Using SevenNet-l3i5 in SevenNet, we searched among 9 crystals that contain cerium for one whose elastic constant C13 is 44.3 GPa, allowing a deviation of 2.0 GPa, and calculated the candidates one by one. Earlier calculations have already given the mean nearest-neighbour distance for every candidate, and these values are collected in the following table.

| candidate | structure | mean nearest-neighbour distance (Å) |
|---|---|---|
| Ce2LuYO6 | P3m1 | 2.3028 |
| Ce2TiO6 | P-3m1 | 2.1819 |
| LaCeTa2Se2 | P4mm | 2.8894 |
| CeSnO4 | I4_1/amd | 2.0213 |
| LaCeTa2SeS | P4mm | 2.8309 |
| Ce3ZrO8 | P4/mmm | 2.3194 |
| LaCeTa2S2 | P4mm | 2.7764 |
| Ce2LuScO6 | P3m1 | 2.2273 |
| LaCeTa2Te2 | P4mm | 3.0400 |

The selection was guided by the trend seen earlier for crystals that contain cerium, in which a larger mean nearest-neighbour distance mostly comes with a lower elastic constant C13.

For Ce2LuScO6, the first candidate, the elastic constant C13 turned out to be 60.0 GPa. That was higher than wanted, so the search continued with Ce3ZrO8, which has a larger mean nearest-neighbour distance at 2.3194 Å. Its result was 103.7 GPa. With Ce3ZrO8, the result moved away from the target instead of toward it, a reminder that the mean nearest-neighbour distance does not decide everything. The search continued. Since the value lay above the target, the next candidate was LaCeTa2Se2, which has a larger mean nearest-neighbour distance of 2.8894 Å, and its calculation returned 45.1 GPa. The search therefore stopped with this crystal as the one being looked for.